For Ta (bcc), the thickness of a film with (001) faces was sought at which the mean nearest-neighbour distance equalled 2.78 Å to within 0.01 Å. All runs used PET-MAD-S 1.6 in UPET 0.3.1. The calculations could be set up at 6.6, 9.8, 13.1 and 16.4 Å and at no other settings.

The starting point was 16.4 Å. The result was 2.81 Å. The search started from an end setting, where the value was found to be too high. This left settings on one side only. 13.1 Å followed and yielded 2.80 Å. The result moved toward the target without reaching it. The search continued to 9.8 Å, which gave 2.78 Å. The target of 2.78 Å was met at 9.8 Å, with 2.78 Å, after three runs.